The task in this entry is to find the share of Sb replaced by Bi at which the formation energy of Cs5Sr2Sb3 (I4/mmm) comes to -0.59 eV/atom, with a tolerance of 0.01 eV/atom. I use PBE in ABINIT. Only the settings 0, 33.3, 66.7 and 100 % are open to calculation.

I start at 33.3 % and obtain -0.56 eV/atom. That is too high, and one run does not show which way to go, so I make a second run at 100 %. It gives -0.53 eV/atom. The direction was wrong. At 0 %, on the opposite side, the result is -0.59 eV/atom. This result lies close enough to -0.59 eV/atom, and the search ends after three runs.